The task is to find, among 11 crystals of space group R-3m, a crystal whose maximum zone-centre phonon frequency without LO shift is 224.85 cm⁻¹ to within 4.00 cm⁻¹. The maximum zone-centre phonon frequency without LO shift is computed with EAM in LAMMPS, one crystal after another.

Before starting, it helps to collect what earlier calculations tell us about the mean nearest-neighbour distance of each candidate:

\begin{tabular}{lr}
\hline
candidate & mean nearest-neighbour distance (Å) \\
\hline
CuPt & 2.617 \\
Al2Cu5Pt & 2.547 \\
ZrTaW2Mo4 & 2.746 \\
Fe4Pd3 & 2.590 \\
AgW3 & 2.751 \\
Fe3Pd2 & 2.603 \\
TaW3 & 2.763 \\
Cu3Pt2 & 2.582 \\
AgPt & 2.745 \\
Zr2FeNi3 & 2.567 \\
AuPt & 2.862 \\
\hline
\end{tabular}

Among crystals of space group R-3m, a larger mean nearest-neighbour distance has so far mostly gone with a lower maximum zone-centre phonon frequency without LO shift. This guides the choice of the next candidate. For ZrTaW2Mo4, the first crystal we calculate, the maximum zone-centre phonon frequency without LO shift is 238.41 cm⁻¹. That is too high, so the next candidate has a larger mean nearest-neighbour distance: TaW3, with 2.763 Å. It gives 225.50 cm⁻¹. The calculation for TaW3 gives 225.50 cm⁻¹, which meets the target of 224.85 cm⁻¹, after two runs.